# Searching crystals of space group P-43m that contain arsenic for a chosen Young's modulus

Which of 13 crystals of space group P-43m that contain arsenic has a Young's modulus of 95.36 GPa, within 3.00 GPa? The Young's modulus is calculated with PBE in VASP, one candidate at a time. The table below gives the mean nearest-neighbour distance of every candidate, taken from earlier calculations.

```
candidate    mean nearest-neighbour distance (Å)
Ti4Co4SbAs3                               2.4446
In4AsP3                                   2.5976
Al4SbAs3                                  2.5229
In4SbAs3                                  2.7155
Ga4Sb3As                                  2.5969
Y2Mg3As4                                  2.7481
Ga4SbAs3                                  2.5289
Ga4AsP3                                   2.4021
Ge3As4                                    2.5082
In4AsN3                                   2.2826
Li4Zn4As3P                                2.5376
Si3As4                                    2.4267
In4Sb3As                                  2.7784
```

The search relies on a trend seen in earlier results for crystals of space group P-43m that contain arsenic. Those with a larger mean nearest-neighbour distance mostly have a lower Young's modulus.

Al4SbAs3 is calculated first. The result is 91.02 GPa.

Too low. The search moves to a smaller mean nearest-neighbour distance and takes Ge3As4 (2.5082 Å). Its result is 70.50 GPa.

The rule of thumb fails for Ge3As4, whose result moved away from the target. The mean nearest-neighbour distance is only part of the picture. The search goes on. Since the value is too low, Si3As4 is chosen next for its smaller mean nearest-neighbour distance, 2.4267 Å. It gives 95.06 GPa.

That settles it: this is the crystal that was looked for.